For 15 crystals that contain gold, an effective hole mass of 0.21 mₑ is sought, within 0.02 mₑ. One candidate at a time is calculated, using PBEsol in VASP 6.6.1. Values of band gap from earlier calculations are available for all candidates. They are shown here.

```
candidate              band gap (eV)
Cs2AgAuBr2Cl4 (Fmmm)             0.5
LaAuSe2 (Pnnm)                   1.3
AuIrS2 (R-3m)                    0.9
AgAu3O2 (R-3m)                   0.8
Au4BrN (P-43m)                   1.0
LiCo2AuO4 (C2/m)                 0.4
Cs2AgAuBr3Cl3 (Fmm2)             0.4
ScAuSi (half-Heusler)            0.4
NbAu3Se4 (P-43m)                 0.4
Na6AgAuO2 (Fm-3m)                0.7
RbAuCl4 (P2_1/c)                 1.4
RbAuSe (Cmcm)                    1.7
TaAu3S4 (P-43m)                  0.4
HfGaAu (half-Heusler)            0.6
AlGaAu2S4 (I-4)                  0.3
```

It has been found for crystals that contain gold that, where the band gap is larger, the effective hole mass is mostly larger as well. This guides the search.

The search begins with Na6AgAuO2. It gives 0.42 mₑ.

The result is too high. A smaller band gap is therefore sought. Cs2AgAuBr2Cl4 is chosen (0.5 eV), and it gives 0.25 mₑ.

Too high a value is found. Next comes LiCo2AuO4, whose band gap is smaller, at 0.4 eV. The result is 0.65 mₑ.

The rule of thumb fails for LiCo2AuO4. Its result lies further from the target. The band gap alone is not enough. The search proceeds. The next candidate, AlGaAu2S4, has a smaller band gap of 0.3 eV and gives 0.20 mₑ.

The target of 0.21 mₑ is met by this crystal. The search stops here.